This search looks for the biaxial strain in the (001) plane that gives Mn2CoIr (C2/m) a volume per atom of 11.71 Å³, to within 0.02 Å³. Each run is a PBEsol calculation in VASP. The possible settings are 0, +1, +2 and +3 %. Values between them were not calculated.

The first run is made at 0 %. The result is 11.29 Å³. The result so far was too low. Since stretching a crystal usually gives it more volume, the next run used +2 %. It gave 11.58 Å³. By a linear estimate, the target lies at about +2.9 %. The run is made at +3 %, the nearest possible setting. It yields 11.72 Å³. The result lies within the tolerance. No further runs were needed.